Locating the strain along [001] under uniaxial stress that yields a desired uniaxial stress for FeSe2 (Pnnm)

This section locates the strain along [001] under uniaxial stress at which the calculated uniaxial stress of FeSe2 (Pnnm) equals 2.248 GPa, within 0.400 GPa. All runs use LDA in SIESTA. Only the settings -2, -1, +1 and +2 % are admissible for the calculations.

Starting from -1 %, the calculation gives -2.090 GPa. The value obtained so far is too low. It is known that more stretching needs more tensile stress, so the search moves to +1 % and obtains 2.118 GPa. The result is close enough to the target of 2.248 GPa, so no further runs are needed.